The goal here is to find, among 12 crystals that contain tantalum, a crystal with a density of 7.24 g/cm³, within 0.30 g/cm³. Each candidate is calculated separately with r2SCAN+rVV10 in the unnamed plane-wave code.

For every candidate, the mean atomic mass is already known. It is given in the following table.

\begin{tabular}{lrr}
\hline
candidate & structure & mean atomic mass (u) \\
\hline
Li2TaNbO6 & C2/c & 38 \\
TiTaTe2Se2 & P-6m2 & 107 \\
TiTaAg2 & P2/m & 111 \\
Ta2Al3Rh & P6\_3/mmc & 91 \\
Ba2LaTaO6 & Fm-3m & 69 \\
Sc2TaNbO8 & I-4 & 41 \\
Ta3VO10 & Amm2 & 54 \\
Ca2TaBiO6 & P4/mmm & 57 \\
TaPt5 & C2/m & 193 \\
Ta6NbC7 & Immm & 90 \\
TiTa2SnO8 & I-42m & 55 \\
TaCu5 & C2/m & 83 \\
\hline
\end{tabular}

We can narrow the search with a trend seen in earlier results for crystals that contain tantalum: those with a higher mean atomic mass mostly also have a higher density. The search starts with TaPt5, which gives 20.85 g/cm³. The value lies above the target. We therefore choose a crystal with a lower mean atomic mass, namely Ca2TaBiO6 (57 u), which gives 6.40 g/cm³. From a linear estimate, a mean atomic mass of about 65 u should hit the target. Of the remaining crystals, Ba2LaTaO6 is closest at 69 u, and its result is 7.04 g/cm³. This result meets the tolerance, so this crystal is the one we wanted.